The target is a minimum direct gap of 1.367 eV, within 0.100 eV. The candidates are 12 crystals that contain hafnium. Each is calculated in turn with r2SCAN+rVV10 in the unnamed code.

Earlier calculations give the mean nearest-neighbour distance of each candidate. The table lists these values.

```
candidate	structure	mean nearest-neighbour distance (Å)
HfSnSe4	P-3m1	2.69
Ba2HfTiO6	Fm-3m	2.17
Ba2HfTiO6	P4mm	2.14
HfSeS	C2/m	2.58
HfTi2GeO8	Pm	1.84
CaHfAl2O6	P4/mmm	1.96
HfZnO3	R-3	2.03
BaHfTi2O7	Imma	2.01
HfTl4SnF12	P-3m1	2.17
La2HfPbO6	R-3	2.18
BaSrHfSnO6	Pmmm	2.22
ZrHf2Pb3O9	Pmm2	2.13
```

Earlier results for crystals that contain hafnium show a pattern. Those with a larger mean nearest-neighbour distance mostly have a smaller minimum direct gap. This guides the choice. CaHfAl2O6 is calculated first. Its minimum direct gap is 3.376 eV. This is too high. So a crystal with a larger mean nearest-neighbour distance comes next. That is BaSrHfSnO6, with a mean nearest-neighbour distance of 2.22 Å. It gives 4.443 eV. The value for BaSrHfSnO6 moved further from the target. The tendency with mean nearest-neighbour distance does not hold here. The search proceeds. To lower the result, HfSnSe4 is tried, with a larger mean nearest-neighbour distance of 2.69 Å. It gives 1.335 eV. This crystal fits. The search is complete after three runs.